### Searching crystals that contain lead for a wanted minimum optical phonon frequency

Question for this entry: which of the 9 crystals that contain lead reaches a minimum optical phonon frequency of 30.96 cm⁻¹ (within 1.00 cm⁻¹)? Each candidate gets its own PBE+D3(BJ) calculation in CP2K 2026.2. Listing the bulk modulus of each candidate, taken from calculations done before:

| candidate | structure | bulk modulus (GPa) |
|---|---|---|
| SrGe2PbO6 | P4/mmm | 152 |
| RbPb2I5 | I4/mcm | 17 |
| GePb2C | P-4m2 | 50 |
| GePb4C3 | P-43m | 60 |
| Ge3Pb | P3m1 | 41 |
| Ag2Pb3 | P-3m1 | 53 |
| GePb4C3 | P-4m2 | 62 |
| CsPbBr3 | cubic perovskite | 21 |
| SnPbI4 | P2/m | 14 |

Among crystals that contain lead, a higher bulk modulus has mostly gone with a higher minimum optical phonon frequency in earlier results, so I let that guide the choice.

I started with GePb2C and got 43.00 cm⁻¹. The result is above the target, so I picked RbPb2I5, with a lower bulk modulus of 17 GPa. Result: 24.51 cm⁻¹. The linear estimate from the last two results is a bulk modulus of about 29 GPa. The closest remaining candidate is CsPbBr3, at 21 GPa, which gives 10.29 cm⁻¹. CsPbBr3 went the wrong way, contrary to the rule of thumb. Clearly the bulk modulus is not the only factor. To bring the value up I chose Ge3Pb, whose bulk modulus of 41 GPa is higher. Its result is 30.41 cm⁻¹. Good enough: this crystal meets the target, and it took four runs.